Using PET-MAD-S 1.6+D3(BJ) in UPET, I looked for the pressure that brings the density of AgAuBr2 (P3m1) to 7.63 g/cm³, to within 0.03 g/cm³. I should say that runs are possible at 0, 0.5, 1, 1.5 and 2 GPa and at nothing in between.

The first setting tried was 0 GPa, and it gave 7.21 g/cm³.

Up to now the value is too low. It is known that pressure raises the density. Following that, the search moves on to 0.5 GPa, where the result is 7.36 g/cm³.

A straight line through the last two runs reaches the target at about 1.40 GPa. The nearest setting available is 1.5 GPa, which gave 7.62 g/cm³.

That meets the target within the tolerance, so there was no need to go further. In all, the search used three runs.